Among 11 crystals that contain potassium, a crystal is sought whose transverse speed of sound is 1.68 km/s, to within 0.06 km/s. For this purpose the transverse speed of sound is calculated candidate by candidate with PET-OMat-S using UPET 0.3.1.

For each candidate, the mean nearest-neighbour distance has already been calculated. The values are given below.

```json
[
  {"candidate": "KLi2Sb", "structure": "Heusler", "mean nearest-neighbour distance (Å)": 3.124},
  {"candidate": "K2LiFeH6", "structure": "P4/mmm", "mean nearest-neighbour distance (Å)": 1.944},
  {"candidate": "K2Na4MnCl8", "structure": "I4/mmm", "mean nearest-neighbour distance (Å)": 2.782},
  {"candidate": "KSnF3", "structure": "cubic perovskite", "mean nearest-neighbour distance (Å)": 2.559},
  {"candidate": "KGeI3", "structure": "cubic perovskite", "mean nearest-neighbour distance (Å)": 3.225},
  {"candidate": "KBiO3", "structure": "cubic perovskite", "mean nearest-neighbour distance (Å)": 2.323},
  {"candidate": "K4CdAs2", "structure": "R-3m", "mean nearest-neighbour distance (Å)": 3.029},
  {"candidate": "KSbSO2", "structure": "P4mm", "mean nearest-neighbour distance (Å)": 2.243},
  {"candidate": "K4MgAsP", "structure": "R3m", "mean nearest-neighbour distance (Å)": 2.966},
  {"candidate": "K3NbSe4", "structure": "R3c", "mean nearest-neighbour distance (Å)": 2.780},
  {"candidate": "K4CuP2", "structure": "R-3m", "mean nearest-neighbour distance (Å)": 2.842}
]
```

Among crystals that contain potassium, earlier results indicate that the transverse speed of sound is mostly lower where the mean nearest-neighbour distance is larger. The candidates are selected with this in mind. The first candidate is KSbSO2, for which a transverse speed of sound of 2.84 km/s is obtained. A crystal with a larger mean nearest-neighbour distance is needed because the last value is too high. The choice falls on K4MgAsP (mean nearest-neighbour distance 2.966 Å), which gives 2.15 km/s. This result is too high, so a crystal with a larger mean nearest-neighbour distance is taken next: KGeI3, with a mean nearest-neighbour distance of 3.225 Å. It gives 1.65 km/s. Since this value lies within the tolerance, the crystal is identified as the one that was sought, three runs having been made in all.